We vary the biaxial strain in the (001) plane for CO2 (P4_12_12). The goal is a volume per atom of 7.635 Å³, within 0.030 Å³. The calculations use PET-OMat-S in UPET 0.3.1. The runs are limited to -3.6, -2.4, -1.2 and 0 %.

A first run at 0 % gives 7.820 Å³.

Our value is too high. It is known that stretching a crystal usually gives it more volume. This points to −1.2 % as the next setting. With −1.2 %, the value is 7.688 Å³.

The step went in the right direction. It was not large enough. At −2.4 % we get 7.558 Å³.

The settings −2.4 % and −1.2 % are neighbours. The target of 7.635 Å³ lies between their results. Neither result is within the tolerance. The closer one is −1.2 %, with 7.688 Å³. A straight line between the two results reaches 7.635 Å³ at about −1.7 %.